Target mean nearest-neighbour distance in crystals of space group F-43m that contain oxygen: candidate search

The question is which of 12 crystals of space group F-43m that contain oxygen reaches a mean nearest-neighbour distance of 1.9304 Å within 0.0100 Å. Calculations with PBEsol in VASP address one candidate at a time. The mean atomic mass of each candidate is already known:

```
candidate   mean atomic mass (u)
CaScPbBiO6                 59.72
BaSrMnWO6                  55.97
Mg4TeO7                    28.07
BaSrHfSnO6                 61.81
Zn4TeO7                    41.76
BaSrHfGeO6                 57.21
KLaNbBiO6                  57.59
BaSrHfPbO6                 70.66
Mg4SiGeO8                  23.28
Cr4CdCoO8                  36.24
BaSrZrSnO6                 53.09
NaSrHfBiO6                 59.41
```

The choice relies on earlier results for crystals of space group F-43m that contain oxygen: where the mean atomic mass is higher, the mean nearest-neighbour distance is mostly larger.

First candidate: BaSrHfGeO6. Its mean nearest-neighbour distance is 2.1104 Å. A candidate with a lower mean atomic mass should bring the value down. The next one is Zn4TeO7, whose mean atomic mass is 41.76 u, and it gives 1.9249 Å. This crystal satisfies the search for 1.9304 Å. Total: two runs.